The question here is which pressure brings the density of CuO2 (Cmcm) to 5.8 g/cm³ within 0.1 g/cm³. It is answered with PBE+D3(BJ) calculations in VASP 6.6.1. At settings other than 0, 5, 10 and 20 GPa, no runs could be done.

Starting at 0 GPa gives a value of 5.6 g/cm³.

Up to this point the value was too low. It is known that pressure raises the density, so the search moved to 5 GPa and obtained 5.8 g/cm³. The difference from the target is within the tolerance, and the search was complete after two runs.